The aim is a crystal with a minimum optical phonon frequency of 69.3 cm⁻¹, within 1.0 cm⁻¹, chosen from 9 crystals of four elements. Candidates are calculated one by one with PET-OMAD-S in UPET 0.3.1. The table below lists the volume per atom of every candidate, taken from earlier calculations.

| candidate | volume per atom (Å³) |
|---|---|
| TaNbWC3 (P3m1) | 10.7 |
| Mg6WSO12 (R-3) | 10.2 |
| BaSrCa2Sn2 (Pmn2_1) | 35.1 |
| PdPtSbP (P3m1) | 18.1 |
| ScAl4GaN6 (P3m1) | 11.2 |
| GaCu2BTe4 (I-4) | 24.1 |
| Ga3InSbAs3 (Cm) | 25.5 |
| AlGa2SbAs2 (I-4m2) | 24.6 |
| GaB2SbN2 (P3m1) | 11.7 |

Earlier results for crystals of four elements show that those with a larger volume per atom mostly have a lower minimum optical phonon frequency. I use this to guide my choice.

For ScAl4GaN6, the first candidate, I find 86.3 cm⁻¹. Too high, then. I move to PdPtSbP, whose volume per atom is larger at 18.1 Å³, and get 54.7 cm⁻¹. The result is too low. The next candidate should have a smaller volume per atom, so I take GaB2SbN2, with 11.7 Å³, and obtain 68.9 cm⁻¹. This is near enough to 69.3 cm⁻¹, and I take this crystal as the one sought.